Among 14 crystals of space group Cm that contain arsenic, we search for one whose effective hole mass equals 0.081 mₑ to within 0.008 mₑ. Each candidate is calculated in turn with PBEsol in VASP. Each candidate's band gap is known from earlier calculations. These values are shown below.

```
candidate,band gap (eV)
Al3Sb2As,0.73
AlGa2As2P,1.26
Al3In2SbAs4,0.65
AlGa3InAs3P2,0.88
Al3In2Sb2As3,0.58
Al3Ga2InAs2P4,1.20
AlGa2In2As2P3,0.84
AlIn2As2P,0.62
Al3Ga3AsP5,1.32
Al3GaSb3As,0.38
Al4As3P,1.61
Al2Ga3Sb3As2,0.32
Al2Ga3InAs5P,0.63
AsP2N5,2.43
```

Among crystals of space group Cm that contain arsenic, a larger band gap has mostly gone together with a larger effective hole mass in earlier results, and the search makes use of this.

A first calculation on AlGa2In2As2P3 yields 0.155 mₑ. Since the value is too high, we move to a crystal with a smaller band gap, namely Al3In2SbAs4 at 0.65 eV. Its result is 0.128 mₑ. Fitting a straight line to the last two results places the target at a band gap of about 0.32 eV. Among those left, Al2Ga3Sb3As2 with 0.32 eV comes closest, and the calculation returns 0.080 mₑ. Since this result falls within the tolerance, this is the crystal that was sought, found after three runs.